Among 10 crystals of space group Pmm2, which one has a density of 6.68 g/cm³, within 0.30 g/cm³? I find out with PBEsol calculations in VASP, one crystal at a time. The mean atomic mass of each candidate is already known and listed below.

```
candidate  mean atomic mass (u)
ZrSi3Ge4                  58.25
YSc2AlN4                  32.73
ZrHfSn2O8                 52.93
TiWSi2O8                  34.66
Cu3Au                     96.90
Al3InP4                   39.96
Sr2SnPbO6                 59.71
Al6As4PN                  42.21
Al2GaInP4                 45.30
FeCoNiPd                  69.97
```

To pick candidates, I rely on what earlier results show for crystals of space group Pmm2: those with a higher mean atomic mass mostly have a higher density. For TiWSi2O8, the first candidate, I get a density of 6.18 g/cm³. The result is below the target. I therefore choose Al3InP4, with a higher mean atomic mass of 39.96 u, and get 3.08 g/cm³. With Al3InP4 I am further from the target than before, against the rule of thumb. Mean atomic mass is not all that matters here, and I keep searching. I need a higher value, so I go to a crystal with a higher mean atomic mass. For Sr2SnPbO6, with 59.71 u, I get 6.88 g/cm³. It matches the target of 6.68 g/cm³ within the tolerance, so this is the crystal I was looking for.